**The biaxial strain in the (10-10) plane at which Sc2InN3 (P-3m1) reaches the target maximum zone-centre phonon frequency without LO shift**

For Sc2InN3 (P-3m1), the maximum zone-centre phonon frequency without LO shift is to be brought to 671.21 cm⁻¹, within 2.00 cm⁻¹, by varying the biaxial strain in the (10-10) plane. Calculations with r2SCAN in the unnamed plane-wave code supply the values. Only the settings -2, -1, 0, +1 and +2 % can be computed.

A first calculation at 0 % yields 649.00 cm⁻¹. The result lies below the target. To learn which way to move, a second run is made at +1 %. It gives 639.37 cm⁻¹. A linear estimate from the last two results puts the target near -2.3 %. The closest setting available, -2 %, gives 670.69 cm⁻¹. With the target at 671.21 cm⁻¹, the result falls within the tolerance. The search therefore stops.